Our aim is to tune the pressure until the minimum optical phonon frequency of WMoSeS3 (P3m1) equals 37.25 cm⁻¹ within 0.40 cm⁻¹, with every step computed using PBE+D3(BJ) in VASP 6.6.1. For this question we are restricted to runs at 0, 1, 2 and 3 GPa.

A first calculation at 0 GPa returns 31.58 cm⁻¹. An extreme setting was used for the first run, and the value it produced is too low. This leaves settings on one side only, and the natural next step is 1 GPa. That run gives 34.20 cm⁻¹.

A linear estimate from the last two runs places the target at roughly 2.2 GPa, so the next run is at the nearest available setting, 2 GPa. It gives 37.14 cm⁻¹. With this result inside the tolerance, the search stops, having taken three runs in total.